Finding the biaxial strain in the (001) plane that gives Sc3AlB2N6 (Cm) the wanted volume per atom

At which biaxial strain in the (001) plane does the volume per atom of Sc3AlB2N6 (Cm) reach 12.76 Å³, within 0.01 Å³? I ran PBE calculations in VASP to find out. Calculations were possible at -0.5, 0, +0.5 and +1 %, and at no other settings.

The first calculation, at +1 %, gives 12.80 Å³.
Stretching a crystal usually gives it more volume. Given that the value is too high, +0.5 % is the sensible next setting, and it gives 12.74 Å³.
This search ends without a match. The target, 12.76 Å³, falls between the results for the neighbouring settings +0.5 % and +1 %, and neither is close enough. +0.5 % comes nearest, with 12.74 Å³. A linear estimate puts the target at roughly +0.67 %.